Goal: the pressure at which the lattice parameter c of ZnPbTe2 (R-3m) reaches 21.171 Å, within 0.020 Å. Calculations use PBEsol in GPAW 26.7.0. The choice is limited to 0, 1, 2, 3 and 4 GPa. Runs at other settings are not possible.

At 0 GPa, the first calculation gives 21.280 Å.

The result is too high. From physics, pressure usually shortens the lattice parameters. That points to 1 GPa as the next setting. 1 GPa gives 21.175 Å.

This is within the tolerance. The search ends here.